Task: find the pressure at which the mean nearest-neighbour distance of GaSb (zinc blende) reaches 2.613 Å, within 0.005 Å. Calculations with PBEsol in ABINIT 10.8.3 answer this. Permitted settings for the runs are 0, 2, 4, 6 and 8 GPa. Intermediate values are not available.

Run 1 is at 0 GPa: 2.647 Å.

The value is too high. Since pressure usually brings the atoms closer together, the next run uses 2 GPa, which gives 2.615 Å.

With this result inside the tolerance, the search ends. It took two runs.